Among 15 crystals that contain nickel, we seek one with a minimum optical phonon frequency of 49 cm⁻¹ within 4 cm⁻¹. The minimum optical phonon frequency is calculated for one candidate at a time with SevenNet-l3i5 in SevenNet. The volume per atom of each candidate, known from earlier calculations, is listed below.

\begin{tabular}{lr}
\hline
candidate & volume per atom (Å³) \\
\hline
Al4Co2NiIr (Pmm2) & 12.380 \\
Mn3CoNiPt (P4mm) & 13.161 \\
NiCu2AuSn4 (P3m1) & 19.743 \\
Hf2CoNi3Si4 (C222) & 13.587 \\
GaNi6Sn (P-6m2) & 12.213 \\
Ni3Pt2RuSi3 (Amm2) & 12.614 \\
MnCoNi2 (P2/m) & 11.063 \\
Al3NiPtIr (P4mm) & 13.637 \\
FeNiPdPt (Pmmm) & 13.733 \\
Ni2PdSn (Heusler) & 14.169 \\
GaNiCuPd (F-43m) & 13.084 \\
Ta2Al8NiCu (P4/mmm) & 18.387 \\
TiNiMo2Ge8 (Pm) & 16.390 \\
MnFeNi6 (P4/mmm) & 11.076 \\
MnAl4NiRu2 (Cmmm) & 13.399 \\
\hline
\end{tabular}

Among crystals that contain nickel, previous calculations indicate that a larger volume per atom generally accompanies a lower minimum optical phonon frequency, and the selection is made accordingly. The initial candidate, FeNiPdPt, returns a minimum optical phonon frequency of 65 cm⁻¹. This result is too high, so a crystal with a larger volume per atom is chosen next: Ni2PdSn, with a volume per atom of 14.169 Å³. It gives 132 cm⁻¹. For Ni2PdSn, the value departed from the target against expectation, so the volume per atom alone does not determine the outcome. The search proceeds nonetheless. With the result too high, Ta2Al8NiCu is selected for its larger volume per atom (18.387 Å³). Its calculated value is 50 cm⁻¹. With this result, the desired crystal has been found after three runs in total.